Our aim is to tune the biaxial strain in the (10-10) plane until the electronic permittivity of AlH3 (R-3c) equals 5.14 within 0.01, with every step computed using PBEsol in VASP. For this question we are restricted to runs at -2.25, -1.5, -0.75 and 0 %.

The search opens with a run at 0 %, and the result is 5.05.

An extreme setting was used for the first run, and the value it produced is too low. This leaves settings on one side only, and the natural next step is −0.75 %. That run gives 5.09.

If the last two results are joined by a straight line, the target falls at about −1.69 %. The closest setting on offer is −1.5 %, which gives 5.13.

This lies within the tolerance of the target, so the search ends here.